Target: a Fermi velocity of 4.89 ×10⁵ m/s ± 0.01 ×10⁵ m/s for Tc (hcp). Parameter varied: strain along [1-100] under uniaxial stress. Method: WC+SOC, Elk. The structures used here come from an earlier relaxation carried out with PBEsol. Calculations can be carried out at the following settings only: -1.2, 0, +1.2 and +2.4 %.

At 0 % the first result is 5.11 ×10⁵ m/s. Too high. To learn which direction lowers it, the next run is at -1.2 %, which gives 5.17 ×10⁵ m/s. Since the last step increased the distance to the target, the search turns to the other side, at +1.2 %, where the result is 5.02 ×10⁵ m/s. Drawing a straight line through the two latest results puts the target near +3.3 %, so the next run is at +2.4 %. It gives 4.89 ×10⁵ m/s. With this result inside the tolerance, the search is concluded.